For AlPtW6 (Pm-3) I wanted the biaxial strain in the (001) plane at which the density reaches 17.43 g/cm³, within 0.02 g/cm³. I searched for it with PBE calculations in Quantum ESPRESSO 7.5. Runs can be done at 0, +0.5, +1 and +1.5 % and at no other setting.

My first run was at +1.5 %. It gave 17.03 g/cm³. At this point the result was too low. It is known that stretching a crystal usually lowers its density, and that told me which side to search on. The next setting was +0.5 %, with a result of 17.29 g/cm³. A linear estimate from the last two runs points to about −0.04 %. I used 0 %, the closest available setting, and it gave 17.42 g/cm³. Since this lies within the tolerance, no further runs were needed. The search took three runs in total.